### Al4NiPt3 (R3): search over biaxial strain in the (0001) plane for a target volume per atom

The question was at which biaxial strain in the (0001) plane the volume per atom of Al4NiPt3 (R3) came to 14.586 Å³, within 0.040 Å³. This was answered by MACE-MPA-0 calculations in MACE 0.3.16. The runs were limited to -2.4, -1.2, 0, +1.2 and +2.4 %. No other settings were possible.

Run 1 was made at 0 % and gave 14.188 Å³. The value so far was too low. Since stretching a crystal usually gives it more volume, the next run used +2.4 %, on the side this pointed to, and gave 14.581 Å³. That met the target within the tolerance. The search was closed after two runs.